### BaO (rock salt): adjusting share of Ba replaced by Sr to reach a set mean nearest-neighbour distance

Runs with r2SCAN in the unnamed code search for the share of Ba replaced by Sr that brings the mean nearest-neighbour distance of BaO (rock salt) to 2.709 Å, within 0.009 Å. The available settings are 0, 25, 50, 75 and 100 %, and nothing in between can be run.

The first run, at 50 %, gives 2.684 Å. That is too low. One run cannot show which way to go, so a second one follows at 75 %. It gives 2.636 Å.

The step made things worse. So the next run goes the opposite way, to 25 %, and returns 2.731 Å. With 25 % and 50 % adjacent and the target of 2.709 Å between their results, the search can go no further. Each misses the tolerance. The closer one is 25 %, giving 2.731 Å. A line through both results meets the target at about 37 %.

Below, each run from the text above appears in sequence.

```
share replaced (%)  mean nearest-neighbour distance (Å)
50                                                2.684
75                                                2.636
25                                                2.731
```